Finding a mean nearest-neighbour distance match among crystals that contain indium

Goal: among 14 crystals that contain indium, find one with a mean nearest-neighbour distance of 2.55 Å, within 0.04 Å. Mean nearest-neighbour distance is calculated one candidate at a time with SCAN in VASP. Available beforehand: mean atomic mass for every candidate.

| candidate | mean atomic mass (u) |
|---|---|
| In2Bi (antifluorite) | 146.21 |
| AlGaIn2As2P2 (Pm) | 67.27 |
| In4SbP3 (P-43m) | 84.25 |
| GaInBi2 (P3m1) | 150.63 |
| InAuSb2 (P-4m2) | 138.83 |
| Al2In (CdI2 type) | 56.26 |
| GaInSbP (P3m1) | 84.32 |
| AlGaIn2As4 (P-4m2) | 78.25 |
| LaAl2InO6 (R32) | 40.37 |
| In5Sb3As2 (I-4m2) | 108.92 |
| AlInBi2 (P-4m2) | 139.94 |
| InAu4Sb (F-43m) | 170.74 |
| InH2F (P4/mmm) | 33.96 |
| In3AsP2 (P3m1) | 80.22 |

Among crystals that contain indium, earlier results link a higher mean atomic mass to a larger mean nearest-neighbour distance in most cases. The search uses this to pick the next candidate. Starting with In4SbP3, the mean nearest-neighbour distance comes out as 2.60 Å. The result is above target, so AlGaIn2As4, with a lower mean atomic mass of 78.25 u, is next. It gives 2.51 Å. Match found after two runs: this is the crystal that was sought.